This search goes through 13 crystals that contain aluminium, calculating one volume per atom at a time with PBE in the unnamed plane-wave code, until one comes within 0.50 Å³ of 19.39 Å³.

The following table shows the known mean atomic mass of each candidate.

| candidate | mean atomic mass (u) |
|---|---|
| Al2Cl2F (R-3m) | 29 |
| NaAl2O3 (I4/mmm) | 21 |
| Al3Cl (Cu3Au type) | 29 |
| Ti7Al5Re8 (P1) | 98 |
| Al3GaIr (P4/mmm) | 69 |
| Al3FeCo2 (P4/mmm) | 42 |
| Al3B2As5 (R3m) | 48 |
| Al3InAs4 (Amm2) | 62 |
| Al2P3 (P4/mmm) | 29 |
| AlO6 (R-3m) | 18 |
| Al3BN2 (Cmc2_1) | 20 |
| ScAl2Sb2As (Cmmm) | 70 |
| LaAl2N3 (I4/mmm) | 39 |

Among crystals that contain aluminium, earlier results suggest that the volume per atom is mostly larger when the mean atomic mass is higher. The search makes use of this trend. A first calculation for AlO6 gives 12.10 Å³. The value lies below the target. We therefore choose a crystal with a higher mean atomic mass, namely Al3B2As5 (48 u), which gives 19.57 Å³. Since this is close enough to 19.39 Å³, we have found the crystal and stop here after two runs.